Crystals with the zinc-blende structure selected by their linear thermal expansion coefficient at 300 K

We ask which of 11 crystals with the zinc-blende structure has a linear thermal expansion coefficient at 300 K of 1.7 ×10⁻⁶/K, within 0.2 ×10⁻⁶/K. The linear thermal expansion coefficient at 300 K is calculated with PET-OMAD-S in UPET 0.3.1, one candidate at a time. As a starting point, the following table gives the bulk modulus of each candidate, taken from earlier calculations.

| candidate | bulk modulus (GPa) |
|---|---|
| MgO | 118.34 |
| BeS | 92.64 |
| MgS | 55.80 |
| TaC | 235.66 |
| GeC | 177.34 |
| BN | 363.70 |
| GaN | 179.35 |
| MgSe | 44.22 |
| ZnS | 75.78 |
| TiN | 203.67 |
| BeSe | 75.79 |

For crystals with the zinc-blende structure, earlier results indicate that the linear thermal expansion coefficient at 300 K is mostly smaller where the bulk modulus is higher. This relation helps in choosing which candidate to try.

We begin with MgS, for which the calculation gives 5.2 ×10⁻⁶/K.

This is too high, so a crystal with a higher bulk modulus is chosen next: TaC, with a bulk modulus of 235.66 GPa. It gives 1.7 ×10⁻⁶/K.

The search thus ends with this crystal, which matches the target of 1.7 ×10⁻⁶/K within the tolerance. In total it took two runs.